**Exercise: setting the volume per atom of In2O3 (R-3c) by changing the share of In replaced by Ga**

In this exercise, we look for the share of In replaced by Ga at which In2O3 (R-3c) has a volume per atom of 10.30 Å³, to within 0.20 Å³. The calculations use PBEsol in VASP 6.6.1. Keep in mind that runs exist for 0, 25, 50, 75 and 100 % only.

At 0 %, the first calculation gives 12.79 Å³. With 25 %, the next run gives 11.94 Å³. This is the only direction left, because the first run used the last setting at one end of the range and its value was too high. The linear estimate from the last two runs is about 73 %. Of the available settings, 75 % is nearest. It gives 10.43 Å³. That meets the target of 10.30 Å³ within the tolerance, and the search ends.